AlIn3O6 (R3): the share of In replaced by Ga that gives a shear modulus of 81.62 GPa within 0.50 GPa is sought. Each run uses MACE-MPA-0 in MACE 0.3.16. Runs are possible only at 0, 33.3, 66.7 and 100 %.

The first calculation, at 0 %, returns 75.54 GPa. Run one sat at the edge of the available settings and came out too low. With one side left to search, 66.7 % is next. Result: 82.63 GPa. The target lies between the results at 0 % and 66.7 %. Next run at 33.3 %: 81.32 GPa. The target is met within tolerance after three runs. No further runs. Interpolated setting for exactly 81.62 GPa: about 40.9 %.